The question here is which of 11 crystals of space group C2/m has a shear modulus of 44.8 GPa, within 2.0 GPa, where the shear modulus is calculated with SevenNet-l3i5+D3(BJ) in SevenNet 0.13.0 one candidate at a time. We start from the formation energy of each candidate, which earlier calculations provide, as shown in the following table.

```
candidate    formation energy (eV/atom)
Hg3Bi2S2Cl8                      -0.846
MgTiO3                           -2.973
NaLiAl2O4                        -2.725
Sb4Te3Se3                        -0.207
Cd3Bi2S2Cl8                      -0.986
In4GeO8                          -1.557
Zn3Bi2S2Cl8                      -0.982
Hf2SnS6                          -1.305
MgZnH4O4                         -1.476
Hg3Sb2S2Cl8                      -0.768
HfZnO3                           -2.678
```

Among crystals of space group C2/m, a higher formation energy has mostly gone together with a lower shear modulus in earlier results. We use this to choose the next candidate. A first calculation for NaLiAl2O4 gives a shear modulus of 95.9 GPa. That is too high, so a crystal with a higher formation energy is next: Cd3Bi2S2Cl8, whose formation energy is -0.986 eV/atom. It gives 10.4 GPa. The linear estimate from the last two results is a formation energy of about -1.686 eV/atom, so we take In4GeO8, whose formation energy of -1.557 eV/atom is nearest among those left. It gives 39.5 GPa. Below target. The next choice is HfZnO3, with a lower formation energy of -2.678 eV/atom. Its result is 45.7 GPa. This crystal meets the tolerance, and the search closes after four runs.